**Finding a crystal with a target Fermi velocity among crystals of space group R3m**

To find a Fermi velocity of 3.470 ×10⁵ m/s, within 0.200 ×10⁵ m/s, among 9 crystals of space group R3m, I ran LDA calculations in SIESTA for one candidate after another. Structural relaxation was carried out separately, with PBEsol, prior to these calculations.

The mean atomic mass is already known for all candidates:

```
candidate  mean atomic mass (u)
HfTiCN                       63
KTiSe2                       61
GePb2C                      125
HfVCN                        64
AlGaPN                       35
NbInSi2                      66
VSiC2                        26
VInGe2                       78
HfNbCN                       74
```

For crystals of space group R3m, previous results indicate that the mean atomic mass and the Fermi velocity tend to rise together: where the mean atomic mass is higher, the Fermi velocity is mostly higher as well. This informs the order of candidates.

1. Starting with HfTiCN, the result is 6.702 ×10⁵ m/s.
2. Since the result is above the target, I chose a crystal with a lower mean atomic mass, namely VSiC2 (26 u), which gave 2.640 ×10⁵ m/s.
3. A linear estimate from the last two results points to a mean atomic mass near 34 u. The closest remaining candidate is AlGaPN, at 35 u, which gives 5.259 ×10⁵ m/s.

I have to report that the search did not turn up the crystal. From the data collected so far, and following the selection rule, its mean atomic mass ought to lie between 26 u and 35 u. No candidate that has not yet been tried sits in that window. For reference, the closest result was 2.640 ×10⁵ m/s for VSiC2.